# Volume per atom of NiPdSi2 (P2_1/m) as a function of biaxial strain in the (001) plane

Goal: find the biaxial strain in the (001) plane at which the volume per atom of NiPdSi2 (P2_1/m) reaches 13.29 Å³, within 0.01 Å³. Calculations with PET-OMAD-S in UPET are used to answer this. Available settings for the runs: -1, -0.5, 0, +0.5 and +1 %, and no others.

A first run is made at 0 % and gives 13.24 Å³.

Result too low at this point. It is known that stretching a crystal usually gives it more volume. Following that, +0.5 % was tried and gave 13.29 Å³.

Done after two runs: +0.5 % gives 13.29 Å³, close enough to 13.29 Å³.